# The ionisation energy of GaAs (wurtzite) as a function of thickness of a film with (10-10) faces

Using HSE06@PBE in GPAW, we search for the thickness of a film with (10-10) faces that gives GaAs (wurtzite) an ionisation energy of 5.31 eV, within a tolerance of 0.02 eV. For the structures, we relied on a prior relaxation with PBEsol. Keep in mind that the runs are limited to 3.5, 6.9, 10.4 and 13.9 Å.

The first run, at 10.4 Å, gives 5.25 eV. Too low so far. A second run at 3.5 Å, to learn the direction, gives 5.66 eV. The runs at 3.5 Å and 10.4 Å fall on either side of the target. A run at 6.9 Å, in between, gives 5.32 eV. That meets the target, so we stop after three runs.